### Finding a crystal with a set density of states near the Fermi level among films that contain boron

Among 10 films that contain boron, I am looking for one with a density of states near the Fermi level of 0.25 states/eV per atom, within 0.01 states/eV per atom. I calculate the density of states near the Fermi level one candidate at a time with PBE in GPAW 26.7.0. Here are the known values of the mean nearest-neighbour distance for the candidates, taken from earlier calculations.

\begin{tabular}{lrrr}
\hline
candidate & crystal structure & film & mean nearest-neighbour distance (Å) \\
\hline
TiBe3B2(111) & – & 11 Å, Ti at the surface & 2.0116 \\
FeCoNi2B2(110) & Fmm2 & 7.3 Å & 2.0346 \\
FeB(001) & Pnma & 8.0 Å & 1.9178 \\
Fe2MoB4(001) & Immm & 12.6 Å & 1.9487 \\
MgB2(11-20) & P6/mmm & 7.7 Å & 1.9293 \\
Sc2BC2(110) & I4/mmm & 4.7 Å & 1.7685 \\
ZnRuB4(110) & Pmm2 & 9.8 Å & 1.8263 \\
LaB5P(110) & P4mm & 5.9 Å & 1.8471 \\
Nb2BP(11-20) & P6\_3/mmc & 6.7 Å & 2.2804 \\
Nb3Mo2B5(001) & – & 8 Å, Mo at the surface & 2.0497 \\
\hline
\end{tabular}

Earlier results for films that contain boron show that those with a larger mean nearest-neighbour distance mostly have a higher density of states near the Fermi level, and I used this to guide my choice.

The first candidate is TiBe3B2(111), with a density of states near the Fermi level of 0.40 states/eV per atom.

The value is above the target. I therefore chose FeB(001), with its smaller mean nearest-neighbour distance of 1.9178 Å, and got 0.64 states/eV per atom.

For FeB(001) the value moved the wrong way, contrary to what the rule of thumb suggests. So the mean nearest-neighbour distance does not decide everything, and I carry on. Since the result is too high, I moved to ZnRuB4(110), whose mean nearest-neighbour distance is smaller at 1.8263 Å. The result is 0.25 states/eV per atom.

This crystal meets the target of 0.25 states/eV per atom, and I stopped the search here.